# Search over biaxial strain in the (0001) plane for a chosen density of GaIn3S6 (R3)

The target was a density of 4.90 g/cm³ for GaIn3S6 (R3), within 0.02 g/cm³, reached by varying the biaxial strain in the (0001) plane. The calculations used revTPSS in VASP 6.6.1. Runs were possible only at -3, -1.5, 0, +1.5 and +3 %.

At +1.5 %, the first run gave 4.65 g/cm³. The value so far was too low. Since stretching a crystal usually lowers its density, the next run used -1.5 %, which gave 4.80 g/cm³. A linear estimate from the last two runs put the target near -3.5 %. The run at -3 %, the closest setting available, gave 4.89 g/cm³. This was close enough to 4.90 g/cm³ to end the search. In total it took three runs.

All runs described above are listed below in the order in which they were made.

| strain (%) | density (g/cm³) |
|---|---|
| 1.5 | 4.65 |
| -1.5 | 4.80 |
| -3 | 4.89 |